Runs with PBE in VASP are used to find the biaxial strain in the (100) plane at which the in-plane stress of Co3Ag3Sn2 (Pmm2) equals -1.03 GPa within 0.20 GPa. Calculations are available only at the following settings: -2, -1, +1 and +2 %.

The search begins at +2 %, with a result of 1.81 GPa.

The value so far is too high. Since more stretching needs more tensile stress, the next run moves to +1 %, which gives 0.98 GPa.

The linear estimate from the last two runs is about -1.4 %. We take -1 %, the nearest setting available, and obtain -1.02 GPa.

That falls within the tolerance, which ends the search. It took three runs in total.

Each run mentioned so far appears in the table below, listed in the order of calculation.

<table>
<tr><th>strain (%)</th><th>in-plane stress (GPa)</th></tr>
<tr><td>2</td><td>1.81</td></tr>
<tr><td>1</td><td>0.98</td></tr>
<tr><td>-1</td><td>-1.02</td></tr>
</table>